This section determines, by calculation with PBEsol in VASP, the biaxial strain in the (001) plane that gives FeAs (Pnma) a mean nearest-neighbour distance of 2.309 Å to within 0.001 Å. At settings other than -1.6, -0.8, 0, +0.8 and +1.6 %, no runs could be done.

Starting at -0.8 %, one obtains 2.298 Å. It is known that stretching a crystal usually moves its atoms apart. With the current value too low, the search therefore moves to +0.8 %, where the result is 2.309 Å. This result is close enough to the target of 2.309 Å, so the search stops here, after two runs in total.